Calculations with AM05 in Quantum ESPRESSO 7.5, one candidate at a time, are to find which of 14 crystals that contain titanium has a density of states near the Fermi level of 0.56 states/eV per atom within 0.01 states/eV per atom. The calculations start from structures relaxed earlier with PBE.

Already known for each candidate is the mean atomic mass, listed as follows.

```
candidate	mean atomic mass (u)
Ti3NiPd2Ge3 (Amm2)	70
TiTaCo (P3m1)	96
Ti4MoCN4 (R3m)	36
TiSi2 (Cmcm)	35
Ti3Pd2PtGe3 (Amm2)	85
Zr2TiN3 (P-3m1)	45
HfTi2CN2 (P3m1)	52
ZrHfTi2N4 (R3m)	53
Ti3TaSi2Ge2 (Pmmm)	66
TiMoN2 (P6_3/mmc)	43
Ti2VWSi4 (Pmm2)	55
TiSi (Cmmm)	38
ZrTiSi2 (Pmn2_1)	49
TiCoRuSi6 (I4mm)	42
```

The choice is guided by earlier results for crystals that contain titanium, in which the density of states near the Fermi level is mostly higher where the mean atomic mass is higher.

1. First, HfTi2CN2 is calculated, giving 0.36 states/eV per atom.
2. This result is too low, so a crystal with a higher mean atomic mass is taken next: Ti3NiPd2Ge3, with a mean atomic mass of 70 u. It gives 0.56 states/eV per atom.

This crystal matches the target, and the search ends here.